Calculations in the unnamed code with PBE+D3(BJ) give the Young's modulus of one candidate at a time. The search covers 12 crystals of space group Cm. The target is 49.9 GPa, within 3.0 GPa.

Below is the volume per atom of each candidate, taken from earlier calculations.

| candidate | volume per atom (Å³) |
|---|---|
| TaSn2SeS5 | 22.9 |
| Ga2SbBr | 28.4 |
| TaBiS4 | 22.3 |
| AlGa2Tl3TeSe5 | 28.4 |
| NbSeSBr2 | 24.5 |
| HfSeS | 23.1 |
| ZrHf2TeSeS4 | 23.9 |
| GaInTeSe | 30.4 |
| WMo3S8 | 17.3 |
| In4TeSe2S | 30.1 |
| Mo3Se2S4 | 18.0 |
| AlGaIn2TeSe3 | 28.2 |

The choice is guided by earlier results. In crystals of space group Cm, a larger volume per atom mostly comes with a lower Young's modulus.

The search begins with Mo3Se2S4. It gives 103.7 GPa.

That is too high. So a crystal with a larger volume per atom comes next: AlGaIn2TeSe3, whose volume per atom is 28.2 Å³. It gives 41.4 GPa.

The value is below the target. Next is NbSeSBr2, with a smaller volume per atom of 24.5 Å³. It gives 38.8 GPa.

For NbSeSBr2, the value went the wrong way. So volume per atom alone does not decide the result. We continue. Since the target is undershot, the next candidate is TaSn2SeS5, whose volume per atom is smaller at 22.9 Å³, and it returns 51.1 GPa.

It meets the tolerance. This crystal is the answer, found after four runs.